# The band gap of BN (P6_3/mmc) as a function of strain along [11-20] under uniaxial stress

I now ask what strain along [11-20] under uniaxial stress brings the band gap of BN (P6_3/mmc) to 3.324 eV, allowing a tolerance of 0.005 eV. To find out, I carried out a series of GFN1-xTB calculations in tblite. Calculations are available only at the following settings: -1.6, -0.8, 0, +0.8 and +1.6 %.

The run at 0 %, with which I began, gives 3.349 eV. That is too high, but from one point alone I cannot tell which direction lowers it. I therefore tried -0.8 % and obtained 3.372 eV. From the last two runs, a linear estimate puts the target at roughly +0.87 %. At +0.8 %, the nearest available setting, the result is 3.326 eV. I thus arrive at +0.8 %, where the value of 3.326 eV satisfies the target of 3.324 eV.